We determine, with PET-MAD-S 1.6+D3(BJ) calculations in UPET 0.3.1, the pressure that brings the lattice parameter a of HgSO4 (F-43m) to 8.1727 Å within 0.0100 Å. Calculations are available only at 0, 2, 4, 6 and 8 GPa.

At 0 GPa, the first run yields 8.3891 Å. Given that pressure usually shortens the lattice parameters and that the present value is too high, the next run uses 4 GPa. Its result is 8.2339 Å. A straight line through the two latest runs meets the target at roughly 5.6 GPa. The next run is therefore at 6 GPa, the nearest available setting, giving 8.1730 Å. This run is within the tolerance, and the search concludes after three runs.

The complete sequence of runs described above is given in the following table.

```
pressure (GPa)	a (Å)
0	8.3891
4	8.2339
6	8.1730
```